Which of these 11 crystals of space group P-4m2 has a density of 2.133 g/cm³, within 0.100 g/cm³? The density is calculated with PBE in VASP 6.6.1, one candidate at a time.

The mean atomic mass of each candidate is already known and listed below.

| candidate | mean atomic mass (u) |
|---|---|
| GaInP2 | 62 |
| NbI2N | 90 |
| Cs3Au2As2 | 135 |
| Si3GeO8 | 24 |
| Ga2SiS | 50 |
| AlB5Sb6 | 68 |
| Mg2Ge3N | 47 |
| BeCd2S3 | 55 |
| CdSiSb2 | 96 |
| Ga2P | 57 |
| Al3Pt | 69 |

The choice here is guided by earlier results for crystals of space group P-4m2, where a higher mean atomic mass has mostly come with a higher density.

A first calculation for AlB5Sb6 yields a density of 5.568 g/cm³. That is too high, so the next candidate has a lower mean atomic mass: Si3GeO8, with 24 u. It gives 2.166 g/cm³. This is the crystal that was being looked for, so the search ends here.